Our target is an effective electron mass of 0.35 mₑ, within 0.03 mₑ, among 8 crystals of space group I4/mmm. Candidates are calculated one at a time with AM05 in SIESTA 5.4.2. For reference, the table below lists the minimum direct gap of each candidate, taken from earlier calculations.

| candidate | minimum direct gap (eV) |
|---|---|
| SrCu2S2 | 1.04 |
| Sc2SeO2 | 2.00 |
| Pb5Te4S | 0.45 |
| Li2GeN2 | 2.27 |
| Li2CN2 | 3.94 |
| Rb2HgF4 | 3.65 |
| Ag2SnBr4Cl2 | 1.10 |
| CsLi2CuO2 | 2.56 |

Earlier results for crystals of space group I4/mmm show that those with a larger minimum direct gap mostly have a larger effective electron mass, and we use this to guide the choice among them.

Calculating Pb5Te4S first, we find an effective electron mass of 0.18 mₑ. Being below the target, this calls for a candidate with a larger minimum direct gap. SrCu2S2, at 1.04 eV, gives 0.26 mₑ. Drawing a straight line through the last two points, we expect the target at a minimum direct gap of roughly 1.70 eV. Sc2SeO2, at 2.00 eV, is the nearest of those remaining and gives 3.15 mₑ. The last two results, joined by a straight line, suggest a minimum direct gap of about 1.07 eV. Among the remaining crystals, Ag2SnBr4Cl2 with 1.10 eV is closest. Its result is 0.31 mₑ. At this point the search ends without a match. Going by the results so far and the rule that guided the search, the crystal we are looking for should have a minimum direct gap between 1.10 eV and 2.00 eV, yet none of the untried candidates falls in that range. The closest we came was Ag2SnBr4Cl2, with 0.31 mₑ.